Which biaxial strain in the (0001) plane gives CuI (P3m1) a strain normal to the plane of -0.595 %? A result within 0.100 % counts as a hit. Runs are made with r2SCAN+D3(BJ) in VASP. The runs are limited to -2, -1, +1 and +2 %.

We begin with +2 %. This gives -1.113 %. Our value is too low. It is known that a crystal that is stretched in a plane usually gets thinner across it. This points to +1 % as the next setting. With +1 %, the value is -0.598 %. This value is close enough to the target. No further runs are needed.